The volume per atom of MgB2 (P6/mmm) as a function of share of Mg replaced by Sc

At what share of Mg replaced by Sc is the volume per atom of MgB2 (P6/mmm) equal to 9.843 Å³, within 0.020 Å³? We settle this with PBEsol calculations in VASP 6.6.1. Only the settings 0, 25, 50, 75 and 100 % can actually be computed here.

At 75 %, the first result is 9.757 Å³. That is too low, and one run cannot tell us which way to go, so we try 100 % next. It gives 9.855 Å³.

This lands close enough to 9.843 Å³, and we stop. Between the runs, interpolation suggests 9.843 Å³ is reached precisely at about 96.9 %.